Which of the crystals that contain molybdenum has the wanted elastic constant C33

Out of 16 crystals that contain molybdenum, I wanted one whose elastic constant C33 came to 354.88 GPa within 20.00 GPa. I ran PET-OMat-S calculations in UPET 0.3.1, one candidate after another. Earlier calculations had given the volume per atom for every candidate, listed below.

```
candidate    structure  volume per atom (Å³)
Al3Mo2          I4/mmm                15.525
TiTa2Mo3        P4/mmm                16.533
Co6WMo          P4/mmm                11.527
AlMo2           I4/mmm                15.593
NbWMo2Si2C2       P3m1                12.940
TiMoSi            P3m1                16.122
W3Mo2N5          P-6m2                10.297
Co7W3Mo3           R3m                12.736
BaMoS3        P6_3/mmc                23.336
CoMoGe           P-62m                13.534
MoPb2           P6_222                22.543
W2MoO9           P-3m1                14.194
TaMo5N6          P-6m2                10.308
Hf2CrMoN4         P4mm                10.744
CrAlMoC         P6_3mc                12.340
FeNiPtMo          P4mm                13.521
```

Among crystals that contain molybdenum, earlier results showed volume per atom and elastic constant C33 mostly moving in opposite directions: a larger volume per atom usually meant a lower elastic constant C33. This guided the choice. The search began with BaMoS3, for which I got 126.13 GPa. The result was below the target, so the next candidate needed a smaller volume per atom. I chose TiMoSi (16.122 Å³), which gave 218.99 GPa. The result fell short, so the next pick was CrAlMoC, which has a smaller volume per atom (12.340 Å³). That gave 296.76 GPa. That was too low, so I took a crystal with a smaller volume per atom next: Hf2CrMoN4, with a volume per atom of 10.744 Å³. It gave 473.92 GPa. From a linear estimate based on the last two results, the target corresponded to a volume per atom of roughly 11.816 Å³. The closest remaining candidate was Co6WMo, at 11.527 Å³, which gave 359.47 GPa. The result was within the tolerance, so the search among the crystals ended here after five runs.